Band gap across crystals that contain scandium: locating a match

Goal: a band gap of 0.961 eV, with a tolerance of 0.100 eV. Candidates: 10 crystals that contain scandium. Method: PBE in Quantum ESPRESSO 7.5, one crystal per run.

The formation energy of every candidate is known from earlier calculations and listed below.

| candidate | formation energy (eV/atom) |
|---|---|
| K3ScV2O8 (P-3m1) | −2.5714 |
| Lu2ScAlO6 (P4/mmm) | −2.9787 |
| Sc2InBN4 (Cmmm) | −0.4302 |
| YSc2In2N5 (Immm) | −0.9455 |
| ScAlGaN3 (P3m1) | −0.9747 |
| Sc4Al2InN7 (Cm) | −1.3053 |
| ScMn2CuS4 (P4/mmm) | −0.5375 |
| Sc3NiC4 (Immm) | −0.5009 |
| ScGaN2 (Pna2_1) | −1.0376 |
| YScIn2N4 (C2/m) | −0.7340 |

Among crystals that contain scandium, those with a higher formation energy mostly have a smaller band gap, according to earlier results. The choice follows that. Lu2ScAlO6 comes first, with a band gap of 2.686 eV. Too high. A crystal with a higher formation energy comes next: Sc4Al2InN7, at −1.3053 eV/atom. It gives 0.986 eV. This is the crystal that was looked for.